Calculations with PET-OMAD-S in UPET serve to determine the pressure at which BP (wurtzite) reaches an elastic constant C11 of 370.08 GPa, within 3.00 GPa. The accessible settings are limited to 0, 4, 8 and 16 GPa, and no intermediate values can be run.

At 4 GPa, the first run gives 376.53 GPa. The result lies above the target, but one run cannot tell which way to move. At 8 GPa, the second run gives 387.41 GPa.

Next, a linear estimate through the last two runs gives about 1.6 GPa, so the run is made at 0 GPa, the nearest available. It gives 359.83 GPa. Since 0 GPa and 4 GPa are adjacent settings whose results enclose the target of 370.08 GPa, no further setting can be tried, and neither result is within the tolerance. The closest value is 376.53 GPa, from 4 GPa. By linear interpolation, the target would be reached at about 2.5 GPa.